Which of 10 crystals that contain gallium has a band gap of 1.28 eV, within 0.06 eV? To find out, we run PBEsol+D3(BJ) calculations in GPAW, one candidate per run. Before any of these calculations, the crystal structures had been relaxed with PBEsol, which is another method.

Here is the mean atomic mass of each candidate, which is already known:

\begin{tabular}{lrr}
\hline
candidate & structure & mean atomic mass (u) \\
\hline
AlGa2In2P5 & Cm & 55.1 \\
AlGaBi2 & P3m1 & 128.7 \\
Ga2Sb2As3P & Cm & 79.8 \\
AlGaIn2S6 & P-6m2 & 51.9 \\
AlGaAu & half-Heusler & 97.9 \\
GaInN2 & R-3m & 53.1 \\
Al2Ga2SbAs3 & Pm & 67.5 \\
GaCuTe2 & I4\_1/amd & 97.1 \\
GaCu6Sn & Pmm2 & 71.2 \\
AlGaInP3 & Imm2 & 50.7 \\
\hline
\end{tabular}

Earlier results for crystals that contain gallium show that those with a higher mean atomic mass mostly have a smaller band gap, so we use that to choose.

Starting with AlGaInP3, we get a band gap of 1.43 eV.

The value is too high. A crystal with a higher mean atomic mass is taken next, AlGa2In2P5 (55.1 u), and gives 1.41 eV.

That is too high, so a crystal with a higher mean atomic mass comes next: Al2Ga2SbAs3, with a mean atomic mass of 67.5 u. It gives 0.57 eV.

Between 55.1 u and 67.5 u: that's the mean atomic mass the wanted crystal should have, judging by the results and the rule we followed. Unfortunately, none of the untried candidates has a mean atomic mass in that interval, so there's nothing left to pick. Of the three runs we made, the one that got nearest was for AlGa2In2P5, at 1.41 eV.